### Finding the share of Mg replaced by Cd that gives MgO (rock salt) the wanted Debye temperature

We looked for the share of Mg replaced by Cd at which the Debye temperature of MgO (rock salt) comes to 951.0 K, give or take 30.0 K. All runs were done with PBE+D3 in CP2K. Runs exist for 0, 25, 50, 75 and 100 % and for no other settings.

At 50 %, the first result is 491.1 K.

That is too low, and one run doesn't show which way to go, so a second run follows at 25 %. It gives 633.8 K.

Right direction, too small a step. A run further along, at 0 %, comes out at 934.9 K.

It is within the tolerance, so the search is done after three runs.